Which pressure brings the lattice parameter c of InCuSe2 (I-42d) to 11.6657 Å, within 0.0100 Å? Calculations with SevenNet-l3i5+D3(BJ) in SevenNet 0.13.0 can answer this. Please keep in mind that only 0, 1, 2, 3 and 4 GPa can be computed. Intermediate settings are not accessible.

At 0 GPa, the calculation gives 11.6890 Å. At this point the result is too high. It is known that pressure usually shortens the lattice parameters, so the search moves to 1 GPa. This gives 11.6357 Å. The target of 11.6657 Å falls between the results obtained at the neighbouring settings 0 GPa and 1 GPa. Neither is within the tolerance, so no setting is found. The closest result is the one for 0 GPa, namely 11.6890 Å. A linear estimate between the two points gives about 0.4 GPa.